**Matching a wanted net spin moment per atom outside the frozen 4f shells within a set of crystals of three elements**

We look for a net spin moment per atom outside the frozen 4f shells of 1.0 μB, within 0.1 μB, among 11 crystals of three elements. Each candidate is calculated separately. The method is PBE+U, the program VASP. The table shows the volume per atom for each candidate. These values come from earlier calculations.

```
candidate,structure,volume per atom (Å³)
DyCoO3,Pnma,10.46
Nd2EuS4,I-42d,23.24
ErCoO3,Pnma,10.29
TbNiO3,Pnma,11.04
Eu3Er2Ga3,P6_3/mcm,29.34
Tm2Mn2O7,Fd-3m,11.15
HoVO3,Pnma,11.55
PrCoO3,Pnma,12.01
Eu2ErRh,Pnma,31.42
SmCrO3,Pnma,11.78
HoMnO3,P6_3cm,12.76
```

Earlier results for crystals of three elements show a pattern. Those with a larger volume per atom mostly have a larger net spin moment per atom outside the frozen 4f shells. We use this to choose the next candidate.

The search begins with ErCoO3, which gives 0.0 μB. The result is too low. A crystal with a larger volume per atom should help. We choose HoMnO3, at 12.76 Å³, and get 0.8 μB. This lies below the target. So we move to a larger volume per atom. Nd2EuS4 has 23.24 Å³ and gives 1.0 μB. It is within the tolerance, so the search ends with this crystal.